# Finding a target mean nearest-neighbour distance among crystals of three elements

Which of 13 crystals of three elements has a mean nearest-neighbour distance of 1.7300 Å, within 0.0500 Å? This is answered by calculating the mean nearest-neighbour distance of one candidate at a time, with OFR2 in VASP 6.6.1.

Each candidate's mean atomic mass was available from the start and is listed below.

```
candidate,structure,mean atomic mass (u)
MgZnTe2,P-31m,86.2
Ba3GaO,Pm-3m,99.5
ZnCN2,R-3m,26.4
Nb6AlSb,F4_132,88.3
Li2AlPt,F-43m,59.0
Cd4Te3Se,P-43m,113.9
In2BiSb,P4mm,140.1
B2AsN,Pmn2_1,27.6
ZrSeO,P4/nmm,62.1
Al3SbAs2,Cmcm,58.8
Zr5C2N3,P-6m2,52.2
Cr2Al2C3,C2/m,27.7
TiAl5Co,P4/mmm,34.5
```

The choice of candidates is guided by earlier results for crystals of three elements. In these, a higher mean atomic mass has mostly come with a larger mean nearest-neighbour distance.

For the first candidate, Cr2Al2C3, the calculation gives 1.9668 Å. That is above the target. The next candidate therefore has a lower mean atomic mass: ZnCN2, at 26.4 u, which gives 1.4713 Å. To bring the result up, the search picks a crystal with a higher mean atomic mass: B2AsN (27.6 u). It gives 1.7118 Å. With this result the search is complete. It took three runs in total.